**A search among crystals that contain palladium for a chosen maximum zone-centre phonon frequency without LO shift**

Among 13 crystals that contain palladium, I wanted to find one with a maximum zone-centre phonon frequency without LO shift of 186.60 cm⁻¹, allowing 10.00 cm⁻¹. Rather than calculating all of them, I computed the maximum zone-centre phonon frequency without LO shift with PET-OMat-S in UPET for one candidate after another.

The following table summarises the volume per atom of each candidate, taken from calculations carried out earlier.

| candidate | structure | volume per atom (Å³) |
|---|---|---|
| LaGa3Pd2 | P6/mmm | 18.84 |
| MnFe2Pd7Pt2 | Pmm2 | 14.84 |
| PdPtTe4 | P-3m1 | 25.75 |
| TiPdSi2 | Pmn2_1 | 14.54 |
| ZrPdRuSi2 | I-4m2 | 15.75 |
| Cd4Pd3 | C2/m | 21.17 |
| Al2Ga2PdGe | R3m | 18.92 |
| PdIr3Ge4 | Pm | 16.16 |
| Co2Pd2Te2SeS | P3m1 | 17.84 |
| Pd3Ge2 | P-6m2 | 16.95 |
| Fe3Co2Pd | P4/mmm | 12.28 |
| Ni5Pd2PtSi8 | Pm | 13.30 |
| Mn2Ni3Pd3 | P4mm | 13.22 |

To choose among the candidates, I rely on a trend seen in earlier results for crystals that contain palladium: where the volume per atom is larger, the maximum zone-centre phonon frequency without LO shift is mostly lower. The search starts with Ni5Pd2PtSi8. Its maximum zone-centre phonon frequency without LO shift is 427.03 cm⁻¹. As the value is too high, I went on to Cd4Pd3, whose volume per atom of 21.17 Å³ is larger. The calculation gives 182.73 cm⁻¹. The search is over: this is the crystal that meets the target of 186.60 cm⁻¹.